Determination of the pressure at which Li2Au3Cl6 (C2/m) attains a target lattice parameter b

The pressure at which the lattice parameter b of Li2Au3Cl6 (C2/m) reaches 6.66 Å, within 0.02 Å, was sought by calculations at the PBE level with GPAW 26.7.0. Calculations can be performed only at the following settings: 0, 1.5, 3 and 4.5 GPa.

The starting point was 0 GPa, for which 6.92 Å was found.

So far the result is too high. It is known that pressure usually shortens the lattice parameters. Accordingly, 3 GPa is chosen as the next setting, and 6.67 Å is obtained.

The tolerance is met, and the search is concluded with two runs in total.